Exercise: at which biaxial strain in the (100) plane does the band gap of Si3Ge3N8 (Cc) reach 3.412 eV, within 0.004 eV? We answer this with PBEsol calculations in VASP 6.6.1. Consider only -1.5, -1, -0.5 and 0 %, since runs at any other setting are not possible here.

The first run, at 0 %, gives 3.335 eV. The first value is too low, and it was obtained at an end of the range. Only one direction is left. Setting -0.5 % gives 3.372 eV.

From the last two runs, a linear estimate gives -1.04 %. The run at the nearest setting, -1 %, yields 3.401 eV. The change was in the right direction but insufficient. Continuing to -1.5 % gives 3.419 eV. Result. Between -1.5 % and -1 % there is no further setting, and the target 3.412 eV lies between their results. Neither is within the tolerance. The best available choice is -1.5 %, which gives 3.419 eV. Interpolating linearly, the target corresponds to about -1.31 %.